# Search for a volume per atom target among crystals that contain oxygen

Among 11 crystals that contain oxygen, a crystal is sought whose volume per atom is 14.501 Å³ ± 0.200 Å³. Candidates are calculated one by one with LDA in VASP.

The mean atomic mass of each candidate, known beforehand, is given in the table.

```
candidate,structure,mean atomic mass (u)
HfGeO4,Cmmm,52.52
CsLuCuO3,Imm2,69.90
Ba2SbPO6,Fm-3m,52.34
Ba4Zr3SnO12,Im-3m,56.68
LiAlH2CO5,Imma,12.79
ZrNbO4,P2_1,41.35
Ba2LaTaO6,C2/m,69.05
Ba2HfTiO6,P4mm,59.70
CaCdSi2O6,C2/c,30.47
Zr3TiO8,I-42m,37.46
Lu2MnAlO6,P4/mmm,52.79
```

Earlier results for crystals that contain oxygen show that those with a higher mean atomic mass mostly have a larger volume per atom. This guides the choice of the next candidate.

1. Calculation begins with Ba2HfTiO6, which gives 13.163 Å³.
2. The value is below the target, which calls for a higher mean atomic mass. CsLuCuO3, at 69.90 u, gives 14.378 Å³.

With this result the crystal matches the target of 14.501 Å³ within the tolerance, and the search stops.